There are 10 crystals of three elements to choose from, and the goal is a band gap of 4.35 eV within 0.10 eV. Candidates are calculated in turn with GLLB-SC in GPAW. All geometries come from an earlier relaxation with PBEsol.

The mean atomic mass is already known for every candidate and is listed below.

<table>
<tr><th>candidate</th><th>mean atomic mass (u)</th></tr>
<tr><td>Si3Ge2Sn (Imm2)</td><td>58.04</td></tr>
<tr><td>LiGaTe2 (I-42d)</td><td>82.97</td></tr>
<tr><td>Ge3SnTe4 (Cm)</td><td>105.88</td></tr>
<tr><td>GaAlN2 (R-3m)</td><td>31.18</td></tr>
<tr><td>MgZn5Se6 (P3m1)</td><td>68.75</td></tr>
<tr><td>Mg2TeSe (Cm)</td><td>63.80</td></tr>
<tr><td>MgZnS2 (P3m1)</td><td>38.45</td></tr>
<tr><td>GaAl3N4 (P3m1)</td><td>25.84</td></tr>
<tr><td>GaInN2 (C2/m)</td><td>53.14</td></tr>
<tr><td>Zn3CdTe4 (P-43m)</td><td>102.37</td></tr>
</table>

For crystals of three elements, earlier results link a higher mean atomic mass to a smaller band gap in most cases. This is used to pick the next candidate.

For MgZnS2, the first candidate, the result is 4.24 eV. The result is below the target, so I moved to a crystal with a lower mean atomic mass, namely GaAlN2 at 31.18 u. It gives 4.29 eV. With this result inside the tolerance, the search is complete after two runs.